Progress on screening crystals that contain thallium by net spin moment per atom

The aim here is to find, among 10 crystals that contain thallium, one with a net spin moment per atom of 0.78 μB to within 0.03 μB. Each candidate gets its own PBE calculation in GPAW, one after the other. From previous calculations we know the mean nearest-neighbour distance for every candidate. Here they are:

| candidate | mean nearest-neighbour distance (Å) |
|---|---|
| CrTlS2 (R3m) | 2.5851 |
| LaMnTlMoO6 (F-43m) | 2.1383 |
| CsTiTlAgF6 (F-43m) | 2.2726 |
| VTl2CS (P-6m2) | 2.4994 |
| ZnCrTlFe (P4mm) | 2.6735 |
| InTlCo2Cu2 (P-6m2) | 2.5482 |
| TiTl3F6 (Fm-3m) | 2.2965 |
| TlNiO3 (R3c) | 2.0069 |
| TlFeO3 (R-3c) | 2.0350 |
| TlNiF3 (cubic perovskite) | 2.2417 |

Previous calculations on crystals that contain thallium show a pattern: where the mean nearest-neighbour distance is larger, the net spin moment per atom is mostly larger as well. This steers our choice. We began with VTl2CS, whose net spin moment per atom comes out at 0.19 μB. To bring the value up to the target, we chose a crystal with a larger mean nearest-neighbour distance, namely ZnCrTlFe at 2.6735 Å. The result is 1.35 μB. A linear estimate from the last two results points to a mean nearest-neighbour distance near 2.5880 Å. The nearest remaining candidate is CrTlS2 (2.5851 Å), which gives 0.70 μB. The search ends here without a match. Going by the results so far and the rule that guided the search, the crystal we want should have a mean nearest-neighbour distance between 2.5851 Å and 2.6735 Å, but none of the untried candidates falls in that range. The closest result came from CrTlS2, at 0.70 μB.